Choice of biaxial strain in the (0001) plane for a target in-plane stress in TiPBr (P-6m2)

This entry determines, by r2SCAN+rVV10 calculations in VASP 6.6.1, the biaxial strain in the (0001) plane at which TiPBr (P-6m2) attains an in-plane stress of 2.3 GPa within 0.2 GPa. I can only run calculations at the following settings: -1.5, -0.75, +0.75 and +1.5 %.

At −1.5 % the result is −2.5 GPa. With the value too low at this point, I use the fact that more stretching needs more tensile stress. Accordingly I run −0.75 % next, which gives −1.2 GPa.

A straight line through the last two runs reaches the target at about +1.27 %. The nearest setting available is +1.5 %, which gives 2.2 GPa. This is within the tolerance, so I stop here.